Which of the crystals of space group P3m1 has the Fermi velocity I am after

I want to find which of 10 crystals of space group P3m1 has a Fermi velocity of 5.66 ×10⁵ m/s, within 0.10 ×10⁵ m/s. I calculate the Fermi velocity for one candidate at a time with TPSS in VASP.

Known beforehand for all candidates: the mean atomic mass, as follows.

| candidate | mean atomic mass (u) |
|---|---|
| TiMoGe | 72 |
| TaMoN | 97 |
| WSiC2 | 59 |
| Sn3C | 92 |
| TiMoC | 52 |
| TiMoSi | 57 |
| TiMoN | 53 |
| Si3C | 24 |
| HfMoN | 96 |
| TaSiC2 | 58 |

From what I have seen before for crystals of space group P3m1, the mean atomic mass and the Fermi velocity tend to rise together. I pick candidates on that basis.

Starting with TiMoGe, I get a Fermi velocity of 2.31 ×10⁵ m/s.

Too low. I moved to HfMoN, whose mean atomic mass is higher (96 u), and got 5.68 ×10⁵ m/s.

That matches 5.66 ×10⁵ m/s within tolerance, so I have my crystal.